Which of 16 crystals that contain ruthenium has a longitudinal speed of sound of 6.74 km/s, within 0.05 km/s? Candidates are calculated one by one, using PET-OMat-S in UPET.

For guidance, the mean atomic mass of each candidate, already known, is tabulated below.

```
candidate	structure	mean atomic mass (u)
Co2NiRu	Cm	69.4
Al7CuRu8	I4/mmm	66.3
CuRu3	P-6m2	91.7
Co2Ni2Ru	R-3m	67.3
ZrPdRuSi2	I-4m2	71.0
Co3Ni2Ru3	Pmm2	74.7
FeRu2Sn	Heusler	94.2
Co2Ni2RuSi10	R3m	41.1
CoRuSi2	P4/mmm	54.0
Ru4BiP	P4mm	107.4
HfTiNbRuN4	P2/m	59.5
Hf2Nb2RuN5	R3m	71.4
HfTaRu4Si4	P4/mmm	87.6
TiNb3Al4Ru8	R-3m	77.7
ScTaRu2Si2	Pmn2_1	80.7
NbRuB	P-62m	68.3
```

Past results for crystals that contain ruthenium suggest that a higher mean atomic mass mostly means a lower longitudinal speed of sound, and this is used to guide the search.

1. The first candidate is HfTaRu4Si4, with a longitudinal speed of sound of 5.54 km/s.
2. This is below the target, so a crystal with a lower mean atomic mass was chosen next: CoRuSi2, whose mean atomic mass is 54.0 u. It gives 6.73 km/s.

That matches the target of 6.74 km/s, so this is the crystal being looked for.